We search 10 crystals of two elements for a Young's modulus of 70.5 GPa, within 9.0 GPa, running LDA in SIESTA on a single candidate at each step.

The table below collects the mean nearest-neighbour distance of the candidates from earlier calculations.

```
candidate    structure  mean nearest-neighbour distance (Å)
ZnS             P6_3mc                               2.2921
GaS               R-3m                               2.3298
ZnTe         rock salt                               2.8262
ZnCo         CsCl type                               2.4204
CrN          rock salt                               2.0019
GaN        zinc blende                               1.9358
HfN          NiAs type                               2.2351
InAs          wurtzite                               2.6212
HfS2              Pa-3                               2.5249
WO3             P4/nmm                               1.8299
```

The choice follows a trend in earlier results for crystals of two elements: where the mean nearest-neighbour distance is larger, the Young's modulus is mostly lower.

First, we calculate HfN and obtain 448.5 GPa. Too high, so we turn to ZnTe, whose mean nearest-neighbour distance of 2.8262 Å is larger. It gives 72.0 GPa. With 72.0 GPa, ZnTe falls within the tolerance, and the search stops after two runs.